The target is a strain normal to the plane of 0.461 % for Na3LiS4 (P-3m1), with a tolerance of 0.080 %. The setting to be varied is the biaxial strain in the (0001) plane. All runs use LDA in Quantum ESPRESSO 7.5. The choice of setting is limited. A run can be made at -2.4, -1.2, +1.2 and +2.4 % only.

At +2.4 %, the starting point, the value is -0.813 %.
So far the result is too low. It is known that a crystal that is stretched in a plane usually gets thinner across it. The search therefore moves to -1.2 %. The value there is 0.430 %.
The target of 0.461 % is thus met. The search required two runs.